## Screening of crystals of space group Amm2 that contain nitrogen for a given formation energy

We ask which of 10 crystals of space group Amm2 that contain nitrogen has a formation energy of -0.3694 eV/atom, within 0.0300 eV/atom. We compute the formation energy for one candidate at a time with PBE+D3(BJ) in VASP 6.6.1. Previous calculations provide the volume per atom for all candidates. The table below collects them.

| candidate | volume per atom (Å³) |
|---|---|
| B6PN5 | 10.00 |
| B3PN2 | 11.05 |
| InAlN2 | 13.78 |
| AlB5P2N4 | 11.83 |
| Al2B4SbN5 | 13.20 |
| AlB7N8 | 9.57 |
| ScAl2B3N6 | 9.28 |
| GaB5P3N3 | 13.00 |
| GaB5Sb2N4 | 12.64 |
| GaB5As2N4 | 12.51 |

In earlier results for crystals of space group Amm2 that contain nitrogen, a larger volume per atom usually accompanies a higher formation energy. Candidates are chosen with this in mind.

The first candidate is Al2B4SbN5. Its formation energy comes out as -0.1230 eV/atom.

Since the value is above the target, we try GaB5As2N4, with a smaller volume per atom of 12.51 Å³. This gives -0.0190 eV/atom.

Against the rule of thumb, GaB5As2N4 increases the distance to the target. The volume per atom is thus not all that counts. Since the value is above the target, we try AlB5P2N4, with a smaller volume per atom of 11.83 Å³. This gives -0.3837 eV/atom.

This lies within the tolerance, so this crystal is the one looked for.